### Candidates among crystals that contain aluminium with a prescribed minimum direct gap

Sought: a crystal among 16 crystals that contain aluminium whose minimum direct gap is 1.76 eV, within 0.10 eV. The minimum direct gap is obtained with RPBE+D3 in VASP 6.6.1, for one candidate at a time. For all candidates, the mean atomic mass is known beforehand. The values are listed below.

| candidate | mean atomic mass (u) |
|---|---|
| AlInAs2 (Pmn2_1) | 73 |
| AlP (zinc blende) | 29 |
| AlB3As4 (P-43m) | 45 |
| Ga3AlAs4 (Amm2) | 67 |
| Al2TeSe (R3m) | 65 |
| InAlSb2 (P-4m2) | 96 |
| GaAlP2 (R3m) | 40 |
| Al2PCl (Pmn2_1) | 30 |
| InAlSb2 (Pmn2_1) | 96 |
| AlN (wurtzite) | 20 |
| AlP (wurtzite) | 29 |
| InAlN2 (Pmn2_1) | 42 |
| AlBP2 (P-4m2) | 25 |
| AlAs (wurtzite) | 51 |
| AlSb (wurtzite) | 74 |
| Al4SbAs3 (P3m1) | 57 |

The choice was guided by earlier results for crystals that contain aluminium, in which the minimum direct gap is mostly smaller where the mean atomic mass is higher.

The first candidate is Al2TeSe, and its minimum direct gap comes out as 1.29 eV. With the result too low, Al4SbAs3 is taken next, as its mean atomic mass of 57 u is lower. It gives 0.66 eV. Against expectation, Al4SbAs3 gives a value further from the target. The mean atomic mass thus does not account for everything, and further candidates are calculated. With the result too low, Al2PCl is taken next, as its mean atomic mass of 30 u is lower. It gives 1.83 eV. The target 1.76 eV is thereby met, so this crystal was taken as the one looked for.